The target is a defect formation energy of -1.57 eV, within 0.30 eV, among 10 point defects in crystals that contain carbon. Calculations with PET-OMat-S in UPET 0.3.1 were done for one candidate at a time.

The following table shows the outward shift of the neighbours of each candidate, which was obtained in earlier calculations.

```
candidate  crystal structure                                              defect  mean outward shift of neighbours (Å)
Si7SnC8                   Cm          Si vacancy (site 1 of 7), cell of 31 atoms                                   0.1
Si2GeC                  P3m1                         C vacancy, cell of 35 atoms                                  -0.3
Hf3CN2                 P-3m1          Hf vacancy (next to 6 N), cell of 23 atoms                                   0.1
TaWC                    P3m1                  Ta-on-W antisite, cell of 27 atoms                                   0.0
Hf2CN                 P4/mmm  Hf vacancy (next to 4 C and 2 N), cell of 31 atoms                                   0.1
Si4GeC3                P-4m2                        Ge vacancy, cell of 31 atoms                                  -0.3
TiTaC2                  R-3m                 Ta-on-Ti antisite, cell of 28 atoms                                   0.0
Si3GeC2               Cmc2_1                        Ge vacancy, cell of 23 atoms                                  -0.2
Zr2CN                 P4/mmm                         N vacancy, cell of 31 atoms                                   0.1
ZrNb2CN2              I4/mmm                   N-on-C antisite, cell of 30 atoms                                   0.0
```

For point defects in crystals that contain carbon, earlier results suggest that a larger outward shift of the neighbours usually goes with a higher defect formation energy. This trend helped to decide which candidate to try next.

1. The search started with the Ta-on-Ti antisite in TiTaC2, giving a defect formation energy of 0.55 eV.
2. As this is too high, a crystal with a smaller outward shift of the neighbours was needed, and the Ge vacancy in Si3GeC2, at -0.2 Å, gives 1.14 eV.
3. The rule of thumb does not work for the Ge vacancy in Si3GeC2, whose result moved away from the target. The outward shift of the neighbours is evidently not the whole story, and the search goes on. Since the result is too high, I moved to the C vacancy in Si2GeC, whose outward shift of the neighbours is smaller at -0.3 Å, and this gives -1.71 eV.

The result is within the tolerance of the target, which means this is the crystal being looked for. The search took three runs.